The question was at which share of P replaced by As the transverse speed of sound of Ga2In4Sb3P3 (C2) reaches 2.36 km/s, to within 0.01 km/s. I've tried to answer it with PET-MAD-S 1.6 calculations in UPET. I should mention that I'm limited to 0, 33.3, 66.7 and 100 %, and runs at any other setting aren't possible.

A first calculation at 100 % came out at 2.17 km/s. The opening run took the setting at one limit of the range and fell short. Every remaining candidate therefore lay on one side, and 33.3 % came next, giving 2.29 km/s. The change was in the right direction, only too small. The next run, further on at 0 %, gave 2.36 km/s. That falls within the tolerance, so no further runs were needed.